Goal: among 10 crystals of the CdI2 type, one with a Fermi velocity of 4.66 ×10⁵ m/s, within 0.08 ×10⁵ m/s. Candidates run one by one with LDA in ABINIT 10.8.3. Relaxation of the structures was done earlier, with PBE+D3(BJ).

The candidates, with mean atomic mass as already known:

```
candidate	mean atomic mass (u)
MoS2	53
NbS2	52
TiS2	37
TiSe2	69
MoSe2	85
IrTe2	149
PtTe2	150
TaS2	82
TiTe2	101
PtSe2	118
```

The choice is guided by earlier results for crystals of the CdI2 type: where the mean atomic mass is higher, the Fermi velocity is mostly higher.

1. Run 1 is PtTe2, with Fermi velocity at 5.94 ×10⁵ m/s.
2. The result is too high, so MoSe2 follows, its mean atomic mass lower at 85 u. Result 3.83 ×10⁵ m/s.
3. Linear estimate from the last two results: mean atomic mass about 111 u. Closest remaining is PtSe2, at 118 u, giving 4.65 ×10⁵ m/s.

This crystal lies within tolerance of the target, and the search is complete.